The search covers 12 crystals that contain calcium, with an electronic permittivity of 3.53, within 0.20, as the aim. One candidate at a time is calculated with PBEsol in VASP.

The band gap of each candidate, known from earlier calculations, is listed below.

```
candidate   structure  band gap (eV)
Ca2PCl           P3m1          1.860
CaMgAsI          Pmm2          1.018
CaMg2S3         P-3m1          2.648
CaC2             C2/c          1.714
Sr2CaSe3        P-3m1          1.952
Ca2ZnO3         P-3m1          3.070
SrCaTi2O6       Fm-3m          1.835
SrCa2Te3        P-3m1          1.395
Ca2SbI           R-3m          0.991
Na2CaOF2       P4/mmm          2.180
BaCaScTaO6      F-43m          3.094
K2CaC2O6         R-3m          4.400
```

In crystals that contain calcium, as earlier results show, the electronic permittivity mostly falls as the band gap rises, being lower where the band gap is larger, and the choice follows this.

First, Na2CaOF2 is calculated, giving 2.31. This result is too low, so a crystal with a smaller band gap is taken next: SrCa2Te3, with a band gap of 1.395 eV. It gives 6.67. A straight line through the last two results puts the target at a band gap of about 1.960 eV. Of the crystals left, Sr2CaSe3 comes nearest, at 1.952 eV, and gives 5.57. After three runs, the search closes without a match. The guiding rule and the data gathered point to a band gap between 1.952 eV and 2.180 eV, but none of the remaining candidates lies there. The nearest value obtained was that of Na2CaOF2, at 2.31.